The question is which of 13 crystals that contain barium reaches a formation energy of -0.81 eV/atom, with a tolerance of 0.10 eV/atom. Candidates are calculated individually with PBEsol in GPAW 26.7.0.

The table lists the mean nearest-neighbour distance of each candidate, taken from earlier calculations.

\begin{tabular}{lrr}
\hline
candidate & structure & mean nearest-neighbour distance (Å) \\
\hline
BaSrZr2O6 & Imm2 & 2.1898 \\
Ba2CuAuAs2 & P-6m2 & 2.8381 \\
BaGa2CdPd & P4/nmm & 2.7880 \\
BaNbMnAs2 & I-4m2 & 2.7079 \\
BaSrPb2O6 & Imm2 & 2.2462 \\
Ba2NbSbTe6 & P-3m1 & 3.0214 \\
BaIr2B2 & I4/mmm & 2.3757 \\
BaHgTe2 & R-3m & 3.1821 \\
Ba2VSiS6 & P-3m1 & 2.5120 \\
BaWO4 & I4\_1/a & 1.9406 \\
BaSrHfTiO6 & Pmm2 & 2.1128 \\
BaSrPb4 & P2\_1/m & 3.1738 \\
Ba2NiWO6 & Fm-3m & 2.1273 \\
\hline
\end{tabular}

The choice is guided by earlier results for crystals that contain barium: a higher formation energy is mostly found where the mean nearest-neighbour distance is larger.

1. For the first candidate, BaSrPb4, the formation energy comes out as -0.46 eV/atom.
2. The result is too high, so the next candidate has a smaller mean nearest-neighbour distance: Ba2NbSbTe6, at 3.0214 Å. It gives -0.68 eV/atom.
3. On a linear estimate, the target corresponds to a mean nearest-neighbour distance of about 2.9313 Å. Among the candidates not yet tried, Ba2CuAuAs2 is closest with 2.8381 Å. Its result is -0.83 eV/atom.

With this result the target of -0.81 eV/atom is met, and the search stops after three runs.